### Selecting from crystals of space group R-3m by c-axis product of resistivity and mean free path

The target is a c-axis product of resistivity and mean free path of 10.76 ×10⁻¹⁶ Ω m², within 0.40 ×10⁻¹⁶ Ω m², among 9 crystals of space group R-3m. Each candidate is calculated separately with LDA in VASP 6.6.1.

Earlier calculations supply the following values of volume per atom:

| candidate | volume per atom (Å³) |
|---|---|
| TiVC2 | 9.09 |
| PtIr | 14.40 |
| HfTiC2 | 10.88 |
| RhIr | 13.60 |
| AlCu | 12.95 |
| IrRu | 13.54 |
| CuPt | 13.15 |
| NiIr | 12.26 |
| NiCu | 10.42 |

The choice is guided by earlier results for crystals of space group R-3m: where the volume per atom is larger, values of c-axis product of resistivity and mean free path are mostly lower. The search starts with PtIr: 3.83 ×10⁻¹⁶ Ω m². That is too low, so a crystal with a smaller volume per atom comes next: AlCu, with 12.95 Å³. It gives 9.92 ×10⁻¹⁶ Ω m². Too low. Moving to a smaller volume per atom, the next candidate is NiIr (12.26 Å³), which yields 3.85 ×10⁻¹⁶ Ω m². NiIr does not follow the rule of thumb: its result is further from the target. Other factors besides the volume per atom play a part, and the search continues. To raise the result, a candidate with a smaller volume per atom is selected, namely NiCu (10.42 Å³). It yields 10.84 ×10⁻¹⁶ Ω m². The search therefore ends here with the crystal sought.